Calculations with MACE-MPA-0 in MACE were used to establish the strain along [001] under uniaxial stress at which Mg4Si2GeSnN8 (P1) attained a uniaxial stress of 1.787 GPa, with a tolerance of 0.400 GPa. The grid of settings comprised -2, -1, +1 and +2 % only.

The first run, at -1 %, gave -1.813 GPa. The result was too low. It is known that more stretching needs more tensile stress. The search therefore moved to +2 %, and this run gave 3.491 GPa. A linear estimate from the last two runs placed the target near +1.0 %, so the next run was made at +1 %, the closest available setting. It gave 1.834 GPa. This was within the tolerance, and the search ended.

The following table summarizes every run carried out for this section, in chronological order.

```
strain (%)  uniaxial stress (GPa)
-1                         -1.813
2                           3.491
1                           1.834
```